Tuning the mean nearest-neighbour distance of Al3As2P (P3m1) by biaxial strain in the (0001) plane

The aim here is a mean nearest-neighbour distance of 2.400 Å for Al3As2P (P3m1), accurate to 0.001 Å, and the setting to vary is the biaxial strain in the (0001) plane. All runs use GFN1-xTB in tblite. The calculations are limited to a fixed set of settings, namely -0.5, 0, +0.5 and +1 %, and no values in between are available.

The first run, at 0 %, gives 2.394 Å. The value so far is too low. Since stretching a crystal usually moves its atoms apart, the next setting should lie on the side this indicates, and so we take +1 %, which gives 2.400 Å. That meets the tolerance, and we can stop after two runs.